At which strain along [111] under uniaxial stress does the mean nearest-neighbour distance of Mg3ZnO4 (Pm-3m) come to 2.0976 Å, within 0.0007 Å? This is determined with rigid-ion Morse in LAMMPS. Computations were restricted to -4.5, -3, -1.5 and 0 %.

Starting at -1.5 %, the result is 2.1060 Å. The result is too high. It is known that stretching a crystal usually moves its atoms apart, which points to -3 %. The run at -3 % gives 2.1015 Å. A linear estimate from the last two runs puts the target at about -4.3 %. The nearest setting available is -4.5 %, which gives 2.0976 Å. This lies within tolerance, so the search stops after three runs.